We want to find the isotropic strain at which CsSnI3 (cubic perovskite) has a volume per atom of 45.17 Å³, give or take 0.20 Å³. To find it, we run PBEsol calculations in the unnamed plane-wave code. The available settings are limited to -3, -2.4, -1.8, -1.2, -0.6 and 0 %.

At -1.8 %, the first calculation yields 43.64 Å³. Our current value is too low, and a stretched lattice has more volume per atom. The search therefore moves to 0 %, which gives 46.08 Å³.

A linear estimate from the last two runs points to about -0.67 %. The nearest setting we can use is -0.6 %, and it gives 45.26 Å³. That is within the tolerance, so the search ends here.

Here is a summary of all the runs above, kept in the order in which they were carried out.

| strain (%) | volume per atom (Å³) |
|---|---|
| -1.8 | 43.64 |
| 0 | 46.08 |
| -0.6 | 45.26 |